Out of 12 crystals that contain caesium, we want the one with a volume per atom of 15.60 Å³, within 0.80 Å³. Calculations use SevenNet-0 in SevenNet 0.13.0 and treat one candidate at a time.

The following table gives the known mean atomic mass of each candidate.

| candidate | structure | mean atomic mass (u) |
|---|---|---|
| Cs2YAuCl6 | Fm-3m | 76.4 |
| Cs3NbO8 | I-42m | 51.6 |
| Cs4Sn3PbF12 | Im-3m | 66.1 |
| Cs2PtI6 | Fm-3m | 135.8 |
| CsPbF3 | cubic perovskite | 79.4 |
| CsSbO3 | cubic perovskite | 60.5 |
| Cs2NaFeF6 | Fm-3m | 45.9 |
| CsRbGe2Br6 | P4/mmm | 84.3 |
| CsAgO | I4/mmm | 85.6 |
| Cs3AlF6 | Fm-3m | 54.0 |
| Cs2LiCoF6 | R-3m | 44.6 |
| CsGaSe3 | P2_1/c | 87.9 |

Previous results for crystals that contain caesium indicate that the volume per atom is mostly larger when the mean atomic mass is higher. That helps us choose among the candidates.

Our first candidate, Cs2YAuCl6, gives 32.08 Å³. The value exceeds the target. Next is Cs2LiCoF6, with a lower mean atomic mass, namely 44.6 u. The calculation gives 16.13 Å³. This is the crystal that meets the target of 15.60 Å³, so the search is complete.